Which of 14 films that contain silver has a work function of 4.82 eV, within 0.07 eV? I calculated the work function with PBEsol in VASP 6.6.1, one candidate at a time. Values of the mean nearest-neighbour distance from earlier calculations are available for all candidates. They are listed here.

| candidate | crystal structure | film | mean nearest-neighbour distance (Å) |
|---|---|---|---|
| Ti2ZnAg(110) | P4/mmm | 8.0 Å | 2.7138 |
| CuAg3(10-10) | – | 10 Å, Cu at the surface | 2.6890 |
| InAg2Au(11-20) | P3m1 | 6.0 Å | 2.7486 |
| MgZnAg(001) | – | 10 Å, Zn at the surface | 2.7092 |
| Ag3Au(0001) | P6_3/mmc | 9.4 Å | 2.8571 |
| LiMgAg(001) | – | 10 Å, Li at the surface | 2.7830 |
| Ag3NO3(010) | – | 9 Å, N at the surface | 1.9972 |
| ZnAg3(0001) | P6_3/mmc | 6.9 Å | 2.8047 |
| In4NiAg(100) | I422 | 10.0 Å | 2.6547 |
| BaAg2As2(100) | I4/mmm | 6.7 Å | 2.7319 |
| InNiAg(100) | I4mm | 4.7 Å | 2.6057 |
| Al6CoCu2Ag(11-20) | P3m1 | 6.2 Å | 2.4346 |
| Mg2Ag(001) | I4/mmm | 20.2 Å | 2.8173 |
| AgIrRu2(110) | – | 8 Å, Ag at the surface | 2.6141 |

For films that contain silver, earlier results indicate that a larger mean nearest-neighbour distance mostly goes with a smaller value of work function, and I chose the candidates with this in mind.

My first calculation was for Mg2Ag(001). The result is 3.32 eV. Too low, so I looked for a smaller mean nearest-neighbour distance and took Al6CoCu2Ag(11-20) (2.4346 Å). The result is 4.60 eV. The result lies below the target, so the next candidate was Ag3NO3(010), with a smaller mean nearest-neighbour distance of 1.9972 Å. Its result is 5.52 eV. After three runs, the search ends without a match. From the results so far and the rule that guided the search, I expected the wanted crystal to have a mean nearest-neighbour distance between 1.9972 Å and 2.4346 Å, but none of the untried candidates falls in that range. The closest result was that of Al6CoCu2Ag(11-20), at 4.60 eV.